**Finding the pressure that gives Ta3V3GaGe (R3) a chosen volume per atom**

I wanted to know at which pressure the volume per atom of Ta3V3GaGe (R3) reaches 13.806 Å³, within 0.070 Å³. I answered this with calculations using PET-MAD-S 1.6 in UPET. I can only run the calculation at the following settings: 0, 5, 10 and 20 GPa.

I started at 0 GPa, which gives 15.293 Å³.

The current value is too high. From physics, pressure lowers the volume per atom. The next setting is therefore 5 GPa, and there the value is 14.850 Å³.

The linear estimate from the last two runs is about 16.8 GPa. I used 20 GPa, the nearest setting available, and it gives 13.812 Å³.

With this result the search is finished, after three runs in total.